The question addressed here is at which pressure the band gap of GaSb (zinc blende) reaches 0.586 eV, within 0.020 eV. It is answered by RPBE+D3 calculations in GPAW. All values refer to crystal structures that had been relaxed with PBEsol in an earlier step. Runs can be performed at 0, 1, 2, 3 and 4 GPa and at no other settings.

The initial run is made at 3 GPa and yields 0.630 eV.

As the result is too high and its dependence on the setting is not yet known, a second run follows at 2 GPa, which yields 0.508 eV. The target, 0.586 eV, lies between the results for 2 GPa and 3 GPa, which are neighbouring settings, but neither result is within the tolerance. The closest is 3 GPa, with 0.630 eV. A linear interpolation between the two results reaches the target at about 2.6 GPa.